Sought: the share of Ge replaced by W that gives GeO2 (rutile) a transverse speed of sound of 3.32 km/s ± 0.09 km/s. Method: PET-OMAD-S. Program: UPET. Calculations are available only at 0, 25, 50 and 75 %.

Starting at 75 %, the value obtained is 2.83 km/s. The value from the first run, taken at the outermost setting, was too low. This left one side of the range open, and 25 % was tried next, with the result 4.03 km/s. A straight line through the last two results puts the target near 55 %. At 50 %, the nearest setting available, the value is 3.32 km/s. This meets the target within the tolerance. No further runs were made.